Tuning the minimum direct gap of SiC (wurtzite) through the thickness of a hydrogen-capped film with (10-10) faces

The task is to determine the thickness of a hydrogen-capped film with (10-10) faces that brings the minimum direct gap of SiC (wurtzite) to 3.91 eV ± 0.02 eV, by calculations with HSE06@PBE in GPAW 26.7.0. The crystal structures were relaxed beforehand with PBE. The accessible settings are limited to 5.4, 10.7, 16.1 and 21.4 Å.

A first calculation at 21.4 Å yields 3.84 eV. A value too low at the extreme setting leaves settings on one side only. Of these, 10.7 Å comes next. Its result is 4.04 eV. With the target between the values at 10.7 Å and 21.4 Å, the search moves to 16.1 Å, which gives 3.90 eV. The result of 3.90 eV at 16.1 Å lies within the tolerance. The search ends after three runs.

The following table summarises each run in turn, from first to last.

| thickness (Å) | minimum direct gap (eV) |
|---|---|
| 21.4 | 3.84 |
| 10.7 | 4.04 |
| 16.1 | 3.90 |